We seek the biaxial strain in the (0001) plane at which SnC (P6_3mc) attains a minimum direct gap of 1.17 eV, within 0.01 eV, using r2SCAN calculations in VASP. Structural relaxation had been carried out in advance with PBEsol. Calculations are, however, available only at -1.6, -0.8, 0, +0.8 and +1.6 %, so the answer must be drawn from these settings alone.

The first run, at 0 %, gives 1.14 eV. The result lies below the target, but one run cannot indicate the direction to move. A second run at -0.8 % gives 1.17 eV. This falls within the tolerance, and the search concludes after two runs.